The aim is to find the thickness of a film with (110) faces at which CdO (zinc blende) has an electron affinity of 4.508 eV, within 0.030 eV. The electron affinity is calculated with HSE06 in VASP. Structural relaxation was done separately, with PBE, before these calculations. The available settings are limited to 5.5, 7.3, 9.1 and 10.9 Å.

The first run, at 10.9 Å, gives 5.098 eV. Settings on only one side remain after the first run, at an extreme setting, returned a value that is too high. Running 7.3 Å next gives 4.853 eV. The last step went in the right direction but not far enough, so the next run is at 5.5 Å. It gives 4.487 eV. The result lies within the tolerance, so the search stops here.

The table below lists all runs described above, in the order in which they were performed.

```
thickness (Å)	electron affinity (eV)
10.9	5.098
7.3	4.853
5.5	4.487
```